Finding the share of Cu replaced by Ni that brings AlCu3 (Fm-3m) to a chosen lattice parameter a

To find where the lattice parameter a of AlCu3 (Fm-3m) comes to 5.614 Å, within 0.004 Å, we vary the share of Cu replaced by Ni and calculate each setting with r2SCAN in the unnamed code. Only the settings 0, 16.7, 41.7, 91.7 and 100 % are available for calculation.

A first calculation at 100 % yields 5.604 Å. The search starts at an extreme setting, and the value there is too low. That leaves only one direction to go. Setting 91.7 % comes next and yields 5.614 Å. The value falls inside the tolerance around the target, which ends the search after two runs.